Adjusting the biaxial strain in the (0001) plane to set the net spin moment per atom of FeCo (WC type)

Using WC in GPAW, we look for the biaxial strain in the (0001) plane that gives FeCo (WC type) a net spin moment per atom of 1.953 μB, within 0.004 μB. A word on the structures: they were relaxed with PBE before the calculations reported here. Calculations are available only at the following settings: -1.5, -1, -0.5 and 0 %.

A first calculation at 0 % yields 1.980 μB. A value that is too high at the very edge of the range leaves only one side to search. Of the settings on that side, -1 % comes next. It gives 1.927 μB.

A linear estimate from the last two runs places the target near -0.51 %. We take the nearest available setting, -0.5 %, and obtain 1.955 μB. That is within the tolerance, and the search stops here.